## Looking for the right shear modulus among crystals of four elements

Goal: find, among 12 crystals of four elements, a crystal with a shear modulus of 37.6 GPa, within 3.0 GPa. We run PET-OMat-S in UPET on one candidate at a time.

Earlier calculations give us the volume per atom for each candidate, listed here:

```
candidate    structure  volume per atom (Å³)
GaAgHg2Se4       I-42m                  28.2
Hf2MnAl2Mo        Amm2                  16.7
ScZr2HfN        Cmc2_1                  19.0
Fe3CoNi2P3        Amm2                  11.0
HfTiTa2O8         Cmm2                  12.0
CoPdRuSi6         I4mm                  14.7
Y2ZrHf2Ti3        Fmm2                  22.9
FeNi3Pd3Pt       P-4m2                  13.3
Mg2HgSeS2         P3m1                  25.6
Cs2HgPbBr6      P4/mmm                  40.1
Ga2InBi2P         P3m1                  31.2
AlGa3In4As8      I-4m2                  26.6
```

Earlier results for crystals of four elements show that those with a larger volume per atom mostly have a lower shear modulus. We can use that to guide the choice.

First up is Fe3CoNi2P3: 79.5 GPa. The value being too high, the search turns to Y2ZrHf2Ti3, which has a larger volume per atom (22.9 Å³). Its calculated value is 37.5 GPa. So this is the crystal we were looking for.